Tuning the density of Si (diamond) by varying the biaxial strain in the (111) plane

A value of the biaxial strain in the (111) plane is looked for at which the density of Si (diamond) lies within 0.01 g/cm³ of 2.22 g/cm³. The calculations are done in VASP with PBEsol. For this question, the settings at which runs can be carried out are -1.5, 0, +1.5 and +3 %, and no others.

First, the calculation is run at 0 %, giving 2.32 g/cm³. A value that is too high has been obtained. As stretching a crystal usually lowers its density, the next run is made at +3 %. This run yields 2.22 g/cm³. This is within the tolerance, so the search is complete.